The question is which of 12 crystals that contain germanium reaches a maximum zone-centre phonon frequency without LO shift of 416.27 cm⁻¹, within 30.00 cm⁻¹. Candidates are calculated one after another using HISS in the unnamed plane-wave code. Candidates with their known mean atomic mass:

```
candidate  structure  mean atomic mass (u)
GePbP2         I-42d                 85.44
LiCo2Ge      Heusler                 49.36
Pt4SiGe       P4/mmm                146.84
TiGe       NiAs type                 60.25
TiMnIrGe       F-43m                 91.91
SiGeSn2O8      I-4m2                 38.84
Ba2GeO4       I4/mmm                 58.76
SiGePb6O2     P4/mmm                137.59
ZrMnIrGe       F-43m                102.75
HfMnIrGe       F-43m                124.57
V6GeSn          Pm-3                 62.12
Ti2SiGeO8      I-4m2                 27.04
```

Earlier results for crystals that contain germanium show that those with a higher mean atomic mass mostly have a lower maximum zone-centre phonon frequency without LO shift. This guides the choice.

1. First candidate: SiGePb6O2, with a maximum zone-centre phonon frequency without LO shift of 371.40 cm⁻¹.
2. Since the value is too low, ZrMnIrGe is tried next for its lower mean atomic mass of 102.75 u. It gives 264.84 cm⁻¹.
3. ZrMnIrGe breaks the rule of thumb: its result lies further from the target. The mean atomic mass does not settle everything, and the search continues. Since the value is too low, GePbP2 is tried next for its lower mean atomic mass of 85.44 u. It gives 405.02 cm⁻¹.

Close enough to 416.27 cm⁻¹, so this crystal is the one looked for.